Here the aim is to adjust the pressure until the density of PbTiO3 (P4mm) comes within 0.03 g/cm³ of 8.48 g/cm³. Each run is a calculation with PBEsol in SIESTA. Only the settings 0, 2.5, 5, 7.5 and 10 GPa are available for the calculations.

A first calculation is made at 0 GPa. The result is 8.14 g/cm³.
The current value is too low. From physics we expect the following: pressure raises the density. Following this, we continue with 5 GPa and obtain 8.46 g/cm³.
With this result the target is met within the tolerance. In total the search required two runs.